### Tuning the strain normal to the plane of Bi3SbTe4Se2 (Pm) by biaxial strain in the (010) plane

For Bi3SbTe4Se2 (Pm), we seek the biaxial strain in the (010) plane giving a strain normal to the plane of -0.62 %, with a tolerance of 0.10 %, from PET-MAD-S 1.6+D3(BJ) calculations carried out in UPET. Calculations are available only at -2, -1, +1 and +2 %.

Starting at -2 %, we obtain 1.31 %. It is known that a crystal that is stretched in a plane usually gets thinner across it. As the result was too high, the search moved to -1 % and obtained 0.60 %. A straight line through the two most recent points meets the target near +0.7 %. The run at +1 %, the nearest possible setting, yields -0.59 %. This result lies within the tolerance, which ends the search after three runs.